This part asks at which thickness of a film with (110) faces the work function of ZrN (rock salt) comes to 3.01 eV, with a tolerance of 0.02 eV. To answer this, calculations were run with PBEsol in VASP. A separate method, PBE, was used to relax the crystal structures before these calculations were made. It should be kept in mind that runs are possible only at 4.9, 6.5, 8.1 and 9.8 Å.

The search starts at 8.1 Å, where the result is 2.95 eV. This is too low, and one run alone does not show which way to go, so a second run is made at 4.9 Å. It gives 3.22 eV. The target lies between the results at 4.9 Å and 8.1 Å, so the next run is at 6.5 Å, between the two. It gives 3.02 eV. This is within the tolerance of the target, so the search ends here.